A density of states near the Fermi level of 0.37 states/eV per atom, within 0.03 states/eV per atom, was sought among 9 crystals that contain niobium by calculating one candidate at a time with PBE+SOC in FLEUR. Before the present calculations, all structures had been relaxed using PBEsol.

The following table gives the known mean atomic mass of every candidate.

| candidate | mean atomic mass (u) |
|---|---|
| TaNb3 (P4/mmm) | 115 |
| Nb3W (P2/m) | 116 |
| TaNbC2 (P-3m1) | 74 |
| NbPtSi2 (Pmmm) | 86 |
| NbAl3 (I4/mmm) | 43 |
| NbC (rock salt) | 52 |
| HfNbC2 (R-3m) | 74 |
| NbW2 (I4/mmm) | 154 |
| Nb2Mo3 (R-3m) | 95 |

Earlier results for crystals that contain niobium show that those with a higher mean atomic mass mostly have a higher density of states near the Fermi level. This relation was used to guide the choice of candidates.

1. The search was begun with TaNb3, for which 1.48 states/eV per atom was obtained.
2. A crystal with a lower mean atomic mass was needed after this high value, and NbAl3, at 43 u, was calculated, giving 0.13 states/eV per atom.
3. Drawing a straight line through the last two results gives a mean atomic mass of about 56 u. Calculation of NbC, the nearest remaining candidate at 52 u, yielded 0.36 states/eV per atom.

This crystal was therefore identified as the one sought, after three runs.